Target: a work function of 4.9 eV, within 0.1 eV. Candidates: 16 sheets that contain niobium. Method: PBE+D3(BJ) in GPAW, one calculation per candidate.

Each candidate's mean nearest-neighbour distance is available from earlier work, summarised here:

| candidate | form | mean nearest-neighbour distance (Å) |
|---|---|---|
| ZrHfNbS6 | single layer | 2.51 |
| NbS2 | parallel, S over S | 2.47 |
| TaNb2Se6 | single layer | 2.58 |
| HfNb3S8 | single layer | 2.48 |
| NbAlTe4 | 2 layers | 2.74 |
| NbSnSe2S2 | 2 layers | 2.53 |
| NbW2S6 | 2 layers | 2.41 |
| NbBiCl | single layer | 2.70 |
| NbWS4 | single layer | 2.42 |
| Nb2CS2 | 3 layers | 2.33 |
| NbSnS4 | 2 layers | 2.47 |
| ScNbSe2S2 | 2 layers | 2.52 |
| NbMoS4 | single layer | 2.42 |
| TaNbO4 | single layer | 2.03 |
| NbSnSeS3 | single layer | 2.49 |
| NbWSe4 | 2 layers | 2.55 |

For sheets that contain niobium, earlier data suggest the mean nearest-neighbour distance and the work function mostly move in opposite directions: a larger mean nearest-neighbour distance usually means a smaller work function. This steers the search.

The search opens with NbWS4, and the result is 5.9 eV.

The result is above the target. Moving to a larger mean nearest-neighbour distance, we try NbBiCl (2.70 Å), which gives 3.8 eV.

By a straight line through the two latest points, the target corresponds to a mean nearest-neighbour distance of about 2.55 Å. We pick NbWSe4, at 2.55 Å, and get 5.4 eV.

Using a linear estimate, a mean nearest-neighbour distance of about 2.60 Å should hit the target. The best match left is TaNb2Se6, with 2.58 Å, and its result is 4.9 eV.

This crystal fits the target, and the search ends here.